# Which of the crystals of the CsCl type has the elastic constant C12 we want

Goal: find, among 11 crystals of the CsCl type, a crystal with an elastic constant C12 of 52.4 GPa, within 8.0 GPa. We run r2SCAN in VASP on one candidate at a time.

Earlier calculations give us the mean nearest-neighbour distance for each candidate, listed here:

| candidate | mean nearest-neighbour distance (Å) |
|---|---|
| InAg | 2.9949 |
| FeCo | 2.4574 |
| VRu | 2.5889 |
| HfCo | 2.7384 |
| RbAu | 3.5499 |
| ScNi | 2.7294 |
| HfRu | 2.7940 |
| InPd | 2.8345 |
| FePt | 2.6417 |
| HfCu | 2.7821 |
| YMg | 3.3011 |

So to pick the next candidate, we lean on what earlier results show for crystals of the CsCl type: those with a larger mean nearest-neighbour distance mostly have a lower elastic constant C12. We start with FePt, and its elastic constant C12 comes out at 248.2 GPa. Since the result is above the target, we pick YMg with its larger mean nearest-neighbour distance of 3.3011 Å. That gives 35.8 GPa. This is too low. A crystal with a smaller mean nearest-neighbour distance is next. This is InPd, with a mean nearest-neighbour distance of 2.8345 Å. It gives 122.6 GPa. The value being too high, the search turns to InAg, which has a larger mean nearest-neighbour distance (2.9949 Å). Its calculated value is 68.6 GPa. Think of it as a window on mean nearest-neighbour distance, from 2.9949 Å up to 3.3011 Å. The results so far, together with the rule behind the search, say the crystal for 52.4 GPa belongs in there. No candidate we still have untried is inside the window. InAg is the closest, with 68.6 GPa.